Search among single layers for a chosen electron affinity

The question here is which of 13 single layers has an electron affinity of 4.90 eV, within 0.09 eV. The electron affinity was calculated with LDA in GPAW 26.7.0, for one candidate at a time. The crystal structures used here had been relaxed beforehand with r2SCAN.

Earlier calculations give the band gap of every candidate. These values are collected in the table below.

```
candidate    band gap (eV)
ScTeCl               1.948
VReS4                1.012
GeSnSe4              0.192
BiAs5Te7Se2          0.425
VReSe4               0.950
CdI2                 2.514
SbAsO4               3.746
Ga3TeSe2             1.527
Pt3Te2Se2S2          0.706
VReTe4               0.600
CdMoSO6              2.763
ZrSnS4               0.216
ZrHfSn2Se8           0.550
```

Among single layers, a larger band gap mostly goes with a smaller electron affinity, according to earlier results. This guides which candidate to try next. The search begins with VReSe4. Its electron affinity is 4.41 eV. This is too low, so the next candidate should have a smaller band gap. We chose BiAs5Te7Se2, with a band gap of 0.425 eV, which gives 4.84 eV. That matches the target of 4.90 eV, so this is the crystal sought, found after two runs.